The task here is to pick out, from 10 crystals of space group I4mm that contain oxygen, one with a density of 4.685 g/cm³ to within 0.200 g/cm³. The density is calculated one crystal after another, using SevenNet-l3i5 in SevenNet 0.13.0.

Here is the known mean atomic mass for every candidate:

| candidate | mean atomic mass (u) |
|---|---|
| BaCdPbO4 | 74 |
| NaLi2CuO2 | 22 |
| Sr3FeWO7 | 51 |
| ZrHfPb2O6 | 78 |
| ZrHfTi2Pb4O12 | 69 |
| TaNbO5 | 51 |
| LaAlPbO4 | 62 |
| Ca3HfTiO7 | 38 |
| BaTi2PbO6 | 54 |
| BaSrIrO4 | 69 |

The choice leans on earlier results for crystals of space group I4mm that contain oxygen, where a higher mean atomic mass has mostly meant a higher density.

Starting with LaAlPbO4, the calculated density is 7.775 g/cm³.

That's too high, so next is a crystal with a lower mean atomic mass: NaLi2CuO2, at 22 u. It gives 3.021 g/cm³.

The last two results, joined by a straight line, point to a mean atomic mass of about 36 u. Among the candidates left, Ca3HfTiO7 is nearest, with 38 u, and gives 4.767 g/cm³.

This result fits, so this crystal is the answer and the search ends.